To determine which of 10 crystals that contain tungsten has an elastic constant C33 of 362 GPa (tolerance 10 GPa), successive PET-OMat-S calculations were performed in UPET, one candidate at a time. Earlier calculations provide the formation energy of each candidate. These are collected in the following table.

| candidate | structure | formation energy (eV/atom) |
|---|---|---|
| Ta3Co7W3 | R3m | −0.146 |
| HfTaWC3 | I4mm | −0.473 |
| Zr2HfW3N6 | P-6 | −1.066 |
| TiAl2W | I4/mmm | −0.223 |
| AlW3C2 | P6_3/mmc | 0.072 |
| TaNbW2Mo4 | R-3m | −0.114 |
| Ta3VWC5 | R3m | −0.422 |
| TaW2N3 | P-6m2 | −0.527 |
| CoNiW4 | R-3m | 0.721 |
| Al5RhW2 | P4/mmm | −0.128 |

The selection relied on a trend seen in earlier results for crystals that contain tungsten, in which a higher formation energy usually accompanies a lower elastic constant C33.

HfTaWC3 was calculated first, with an elastic constant C33 of 617 GPa. To lower the value, a candidate with a higher formation energy was selected. AlW3C2, with 0.072 eV/atom, gave 326 GPa. Linear estimation from the two most recent results points to a formation energy of about 0.005 eV/atom. Among the remaining crystals, TaNbW2Mo4, with −0.114 eV/atom, is closest and gave 369 GPa. This crystal thus satisfies the target of 362 GPa and concludes the search.